## A crystal with a chosen minimum direct gap among crystals that contain gallium

You wanted to know which of the 14 crystals that contain gallium has a minimum direct gap of 0.688 eV, within 0.100 eV. Since the minimum direct gap has to be calculated for one candidate at a time, I ran them one after another with RPBE in GPAW. The crystal structures themselves had been relaxed beforehand with PBE. The mean atomic mass was known beforehand for all candidates, and I have listed it in the table below.

```
candidate	mean atomic mass (u)
Al2GaBN4 (Pm)	24
Ga3In4BN8 (Pm)	49
ScAlGaInO6 (R3)	35
GaIn2BN4 (Pm)	46
LiGaS2 (R3m)	35
Sc3GaO6 (R3)	30
AlGaB2N4 (P3m1)	22
AlGa3O6 (Cm)	33
ScGaN2 (R-3m)	36
Ga2In4AsP5 (Pm)	69
Ga3As2P (P3m1)	65
Al3GaSbAs2P (Amm2)	57
AlGaInP3 (Cm)	51
Ga2AsP (Pmc2_1)	61
```

Among crystals that contain gallium, a higher mean atomic mass has mostly gone with a smaller minimum direct gap in earlier results, which helped decide which candidate to try. I started with AlGaInP3, whose minimum direct gap came out at 1.611 eV. To bring the value down, the next candidate needed a higher mean atomic mass, so I took Ga2AsP (61 u), which gave 0.964 eV. From a straight line through the last two results I estimated a mean atomic mass of about 65 u, and Ga3As2P, at 65 u, was the closest one still untried. Its result was 0.684 eV. This is therefore the crystal the search was meant to find, reached after three runs.